The task is to find, among 11 crystals of 5 elements, one whose volume per atom is 27.51 Å³ to within 0.90 Å³. Each candidate is calculated in turn with PBE in VASP. We already know the mean atomic mass of all candidates:

| candidate | structure | mean atomic mass (u) |
|---|---|---|
| AlGa2AsPN | C222_1 | 48 |
| Ba6Sr6Pb4S3O | Fmm2 | 115 |
| KSrLaTeO6 | F-43m | 49 |
| MgSnPb3Te2Se3 | Cm | 126 |
| YMn6Si2Ge2Sn2 | P6/mmm | 66 |
| KNa3Ta2Nb2O12 | P-4m2 | 42 |
| MgZnCd6Hg2Te10 | Pm | 122 |
| Al2Ga2InSb2As3 | Cm | 78 |
| Zn6Hg4Te5Se4S | Pm | 109 |
| Sn3Pb3TeSe2S3 | Cm | 113 |
| Li8H6BrClO6 | Pm | 12 |

Among crystals of 5 elements, a higher mean atomic mass mostly goes with a larger volume per atom, according to earlier results. This helps us choose the next candidate.

We start with Ba6Sr6Pb4S3O. The calculation gives 38.47 Å³. Too high. We therefore choose YMn6Si2Ge2Sn2, whose mean atomic mass is lower (66 u), and find 15.23 Å³. The result is below the target. The next candidate should have a higher mean atomic mass, so we take Sn3Pb3TeSe2S3 (113 u) and obtain 28.38 Å³. Sn3Pb3TeSe2S3 meets the target with 28.38 Å³, after three runs.